# Adjusting pressure in BaTiO3 (P4mm) until the minimum direct gap matches the target

Using PBE in VASP, I vary the pressure until the minimum direct gap of BaTiO3 (P4mm) is 2.343 eV to within 0.009 eV. Runs are possible at 0, 2.5, 5 and 7.5 GPa and at no other setting.

The first run, at 5 GPa, gives 2.219 eV.

That is too low, and one run does not tell me which way to go, so I made a second run at 7.5 GPa. It gives 2.158 eV.

A straight line through the last two runs reaches the target at about -0.1 GPa. The nearest setting available is 0 GPa, which gives 2.344 eV.

Close enough to 2.343 eV. Search done.